We look for an electron affinity of 4.26 eV, within 0.06 eV, among 13 films with (11-20) faces that contain sulfur. The electron affinity is calculated with PBEsol in GPAW, one candidate at a time. We already know the band gap of each candidate from earlier calculations:

| candidate | crystal structure | film | band gap (eV) |
|---|---|---|---|
| ZnHgS2(11-20) | R3m | 7.9 Å | 1.413 |
| CdPbSeS(11-20) | R3m | 4.1 Å | 1.765 |
| Mg2ZnS3(11-20) | P-3m1 | 7.3 Å | 1.606 |
| LiAlS2(11-20) | P3m1 | 11.3 Å | 2.358 |
| Pb2SeS(11-20) | R-3m | 4.3 Å | 1.613 |
| SnPbSeS(11-20) | R3m | 10.5 Å | 0.405 |
| Cd2SeS(11-20) | R-3m | 3.9 Å | 0.942 |
| Al2CS(11-20) | R3m | 5.2 Å | 0.000 |
| MgCdSeS(11-20) | P3m1 | 6.3 Å | 2.394 |
| LiNbS3(11-20) | R-3 | 6.1 Å | 0.919 |
| CsLiS(11-20) | P6_3/mmc | 4.3 Å | 2.024 |
| ZnCdSeS(11-20) | R3m | 12.0 Å | 1.427 |
| YNbSN2(11-20) | P-6m2 | 7.3 Å | 0.687 |

Earlier results for films with (11-20) faces that contain sulfur link the two properties the opposite way: a larger band gap mostly comes with a smaller electron affinity. This holds for films with (11-20) faces that contain sulfur, and we use it to guide the choice. We begin with Mg2ZnS3(11-20) and get 3.70 eV. We are below the target. So we look for a smaller band gap. ZnHgS2(11-20), at 1.413 eV, gives 4.48 eV. The linear estimate from the last two results is a band gap of about 1.467 eV. ZnCdSeS(11-20), at 1.427 eV, is the nearest one left. Its result is 4.24 eV. It meets the target within the tolerance. We have found our crystal.